Search over pressure for a specified lattice parameter a of MnCdO2 (R-3m)

For MnCdO2 (R-3m), the pressure is sought at which the lattice parameter a equals 3.167 Å to within 0.005 Å. The lattice parameter a is calculated with PBE using CP2K 2026.2. Only the settings 0, 5, 10 and 15 GPa were available for the calculations.

The initial run at 0 GPa returned 3.265 Å.

Given that pressure usually shortens the lattice parameters, a value that is too high indicates on which side the next setting should lie. Accordingly, 5 GPa was chosen and gave 3.228 Å.

A straight line through the last two runs reaches the target at about 13.2 GPa. The nearest available setting, 15 GPa, gave 3.169 Å.

This meets the target of 3.167 Å: at 15 GPa, the result is 3.169 Å. The search took three runs.

The following table lists the runs in the order of their execution.

| pressure (GPa) | a (Å) |
|---|---|
| 0 | 3.265 |
| 5 | 3.228 |
| 15 | 3.169 |